We look among 15 crystals that contain aluminium for one whose effective electron mass equals 0.332 mₑ to within 0.030 mₑ. Each candidate in turn receives an LDA calculation in SIESTA. For each candidate, the band gap is already known from previous calculations. The table collects these values.

| candidate | band gap (eV) |
|---|---|
| Al2GaIn2As5 (C2) | 0.8 |
| AlGa4Sb2As2P (Cm) | 0.5 |
| AlAuTe2 (I-42d) | 0.4 |
| AlB4N5 (Cm) | 1.8 |
| AlGaSbAs (Cm) | 0.3 |
| Zn2Al3InO8 (R-3m) | 3.0 |
| BeAlGaO4 (P2_1/m) | 3.6 |
| Zn2AlAgSe4 (I-42m) | 1.1 |
| Al2HgTe4 (I-4) | 1.2 |
| Al3GaIn4N8 (Pm) | 1.0 |
| Al4AsP3 (Amm2) | 1.2 |
| SrZrAl2O6 (I-42m) | 2.8 |
| Al2GaInS6 (P-3m1) | 0.7 |
| AlInCu2O4 (C2/m) | 1.1 |
| AlGa2In2N5 (R3m) | 0.8 |

Earlier calculations on crystals that contain aluminium reveal a trend: the crystals with a larger band gap mostly show a larger effective electron mass as well. The search follows this trend.

We take BeAlGaO4 first and obtain an effective electron mass of 0.421 mₑ. This result is too high, so we turn to a crystal with a smaller band gap: Zn2Al3InO8, whose band gap is 3.0 eV. It gives 0.316 mₑ. This is the crystal the search looks for, and the search ends after two runs.